Using MACE-MPA-0+D3(BJ) in MACE 0.3.16, we vary the share of Te replaced by S for CdHgTeSe (Pmm2) until its lattice parameter a comes to 4.3649 Å, within 0.0100 Å. Keep in mind that runs can be done only at 0, 25, 50, 75 and 100 %.

The search begins with a run at 0 %, which gives 4.4947 Å.

Starting from an extreme setting gave a value that is too high. That leaves settings on one side only, and the next run, with 50 %, gives 4.3694 Å. This meets the target of 4.3649 Å within the tolerance, so no further runs are needed. In total the search took two runs.